**Finding the biaxial strain in the (010) plane at which ZrTi3O8 (P2/m) reaches a target volume per atom**

Question: at which biaxial strain in the (010) plane does the volume per atom of ZrTi3O8 (P2/m) reach 10.69 Å³, within 0.03 Å³? Calculations with rigid-ion Morse in LAMMPS answer it. Runs are possible only at -3, -2, -1 and 0 %.

We start at 0 % and get 11.04 Å³. Because stretching a crystal usually gives it more volume, a value that is too high calls for a step toward -1 %. That run yields 10.90 Å³. The last step helped but did not go far enough. We push on to -3 %, which gives 10.64 Å³. The runs at -3 % and -1 % enclose the target. Between them lies -2 %, which gives 10.77 Å³. The target, 10.69 Å³, falls between two neighbouring settings, -3 % and -2 %. Neither result lies within the tolerance, so no setting fits. -3 % comes nearest with 10.64 Å³. By linear interpolation, the target corresponds to about -2.6 %.